Pressure as a means of setting the maximum zone-centre phonon frequency without LO shift of Sn (I4_1/amd)

This study identifies, by calculation, the pressure required for the maximum zone-centre phonon frequency without LO shift of Sn (I4_1/amd) to equal 145.07 cm⁻¹ within 0.90 cm⁻¹. All runs use PBEsol as implemented in VASP. Runs are available exclusively at 0, 1, 2 and 3 GPa, and no intermediate settings were examined.

A first run is performed at 0 GPa and gives 132.25 cm⁻¹.

Because the first run, performed at the limiting setting, fell short of the target, the search is confined to one side, and 1 GPa is evaluated next, yielding 137.39 cm⁻¹.

The last step went the right way but stopped short of the target, so 3 GPa is tried next, returning 146.87 cm⁻¹.

The runs at 1 GPa and 3 GPa lie on either side of the target, so 2 GPa is tried next and yields 142.27 cm⁻¹.

The search terminates without success. The settings 2 GPa and 3 GPa, which are neighbours in the available range, bracket 145.07 cm⁻¹ without either meeting the tolerance. Of these, 3 GPa comes closest, with 146.87 cm⁻¹, and linear interpolation suggests approximately 2.6 GPa.

All calculations are summarised in the following table, in chronological order.

```
pressure (GPa),"max. phonon at Γ, no LO shift (cm⁻¹)"
0,132.25
1,137.39
3,146.87
2,142.27
```